Which of 9 bismuth-doped crystals has a substitution energy of 7.866 eV, within 0.300 eV? We answer this one candidate at a time. Each calculation uses PET-OMat-S in UPET 0.3.1. The distance to the site's neighbours of every candidate is known from earlier calculations. It is shown below.

<table>
<tr><th>candidate</th><th>crystal structure</th><th>defect</th><th>mean distance to neighbours (Å)</th></tr>
<tr><td>PbI2</td><td>–</td><td>Bi-doped, sheet, cell of 36 atoms</td><td>3.13</td></tr>
<tr><td>GaAlSb2</td><td>P-4m2</td><td>Bi-doped, cell of 32 atoms</td><td>2.76</td></tr>
<tr><td>TiSi</td><td>Cmmm</td><td>Bi-doped, cell of 32 atoms</td><td>2.95</td></tr>
<tr><td>Al2CdSe4</td><td>I-4</td><td>Bi-doped, cell of 35 atoms</td><td>2.87</td></tr>
<tr><td>Zr3HfN4</td><td>Cmmm</td><td>Bi-doped, cell of 32 atoms</td><td>2.42</td></tr>
<tr><td>In2Pt</td><td>antifluorite</td><td>Bi-doped, cell of 24 atoms</td><td>2.86</td></tr>
<tr><td>Ta2Nb3C5</td><td>R-3m</td><td>Bi-doped, cell of 40 atoms</td><td>2.39</td></tr>
<tr><td>Si5GeN8</td><td>Pm</td><td>Bi-doped, cell of 42 atoms</td><td>2.13</td></tr>
<tr><td>Si5C3</td><td>Pm</td><td>Bi-doped, cell of 32 atoms</td><td>2.26</td></tr>
</table>

The choice rests on earlier results for bismuth-doped crystals. There, a larger distance to the site's neighbours mostly comes with a lower substitution energy.

We start with Bi-doped Al2CdSe4. The result is 1.788 eV. The result lies below the target. So we move to a smaller distance to the site's neighbours. Bi-doped Si5GeN8, with 2.13 Å, gives 7.789 eV. This crystal is the one we were looking for. The search ends.